I wanted to find the pressure at which AlTlAs2 (P4/mmm) has a density of 7.373 g/cm³ (tolerance 0.040 g/cm³), so I ran VASP 6.6.1 with r2SCAN at several settings. Runs are possible only at 0, 1.5, 3 and 4.5 GPa.

At 0 GPa, the first result was 7.041 g/cm³. The last result was too low, and since pressure raises the density, 3 GPa was the sensible next setting. That run gave 7.504 g/cm³. The last two runs, joined by a straight line, point to about 2.2 GPa. I went with 1.5 GPa, the closest I could do, which gave 7.299 g/cm³. I ended without a setting that works. 1.5 GPa and 3 GPa are adjacent settings whose results bracket 7.373 g/cm³, yet both miss the tolerance. 1.5 GPa comes closest at 7.299 g/cm³, and interpolating linearly puts the target near 2.0 GPa.

The table below collects the runs described above, in the order in which I made them.

```
pressure (GPa)  density (g/cm³)
0                         7.041
3                         7.504
1.5                       7.299
```